**Finding a crystal with a given density among crystals that contain vanadium**

Of 14 crystals that contain vanadium, one was sought with a density of 2.8 g/cm³, within 0.3 g/cm³. The density was calculated candidate by candidate, using r2SCAN in the unnamed plane-wave code. Before the runs, the mean atomic mass of all candidates was available, as follows.

| candidate | structure | mean atomic mass (u) |
|---|---|---|
| HfNbV2N4 | P4/mmm | 54 |
| V4C3 | Cmmm | 34 |
| ZrTiVN3 | P3m1 | 39 |
| TaV2MoO8 | Cm | 42 |
| YScV2O8 | I-4 | 30 |
| VAu3 | P4/mmm | 160 |
| VWB4 | Pmmm | 46 |
| VPb2O4 | I4/mmm | 76 |
| VN | P-62m | 32 |
| Nb2VSn | Ama2 | 89 |
| V2O5 | I4/mmm | 26 |
| Nb4V2C3 | C2/m | 57 |
| V3Mo | P4/mmm | 62 |
| Ta5V3N8 | Amm2 | 73 |

The next candidate was chosen using earlier results for crystals that contain vanadium, in which a higher mean atomic mass mostly came with a higher density.

The first crystal calculated was Nb2VSn, with a result of 8.4 g/cm³. Since the value was too high, the next candidate needed a lower mean atomic mass. YScV2O8, at 30 u, was run and gave 4.5 g/cm³. Result too high. Moved to a lower mean atomic mass with V2O5 (26 u): 2.8 g/cm³. The value fell within the tolerance, so the search ended with this crystal.